Choosing the share of Sn replaced by Si for Sn (diamond) to reach a set lattice parameter a

This search looks for the share of Sn replaced by Si that brings the lattice parameter a of Sn (diamond) to 5.454 Å, with a tolerance of 0.060 Å, using PBE calculations run in GPAW 26.7.0. The calculations are restricted to the following settings: 0, 12.5, 62.5, 75 and 100 %.

At 62.5 %, the starting point, the result is 5.910 Å. The first value is too high. A run at 75 % is needed to establish the direction, and it gives 5.761 Å.

Going further in the same direction, to 100 %, gives 5.475 Å. This lies within the tolerance, which completes the search.